Goal of this search: a surface energy of 0.745 J/m² for Zn5Te2S3 (C2), with a tolerance of 0.002 J/m². The setting varied is thickness of a film with (100) faces. Calculations use PBEsol in the unnamed plane-wave code. The choice of settings is fixed. Calculations can be done at 4.5, 8.9, 13.4 and 17.8 Å, and at no other values.

Run one is at 17.8 Å. It yields 0.750 J/m².

Because the first run sat at the end of the range and came out too high, only one side can be searched. 8.9 Å is tried next. It yields 0.744 J/m². It meets the tolerance. In total the search took two runs.